# Determination of the thickness of a film with (110) faces required for a target surface energy in AlSb (zinc blende)

Calculations at the PBE level with GPAW were used to find the thickness of a film with (110) faces for which the surface energy of AlSb (zinc blende) equals 0.456 J/m² to within 0.005 J/m². Only the settings 4.4, 8.8, 13.2 and 17.6 Å could be sampled in the calculations.

At 13.2 Å, a value of 0.549 J/m² was obtained. As the result exceeded the target and one run does not indicate the direction, a second calculation was performed at 17.6 Å, yielding 0.550 J/m².

As the last step had been taken in the wrong direction, the setting was changed to 8.8 Å on the opposite side, where 0.542 J/m² was obtained. Since the previous change was insufficient though correct in direction, the next run was made further on, at 4.4 Å, yielding 0.454 J/m². This result agrees with the target within the tolerance, so that no further runs were required.